## The biaxial strain in the (001) plane at which BaZrO3 (cubic perovskite) reaches a target maximum zone-centre phonon frequency without LO shift

The question here is which biaxial strain in the (001) plane sets the maximum zone-centre phonon frequency without LO shift of BaZrO3 (cubic perovskite) to 482 cm⁻¹, within 1 cm⁻¹, and we answer it with PBE calculations in VASP. Only the settings 0, +1.5, +3 and +4.5 % are open to calculation.

At 0 %, the first run yields 470 cm⁻¹.

A first result below the target at the outermost setting leaves only one direction open. The search therefore turns to +3 % and finds 482 cm⁻¹. This lies within the tolerance of the target, so the search ends.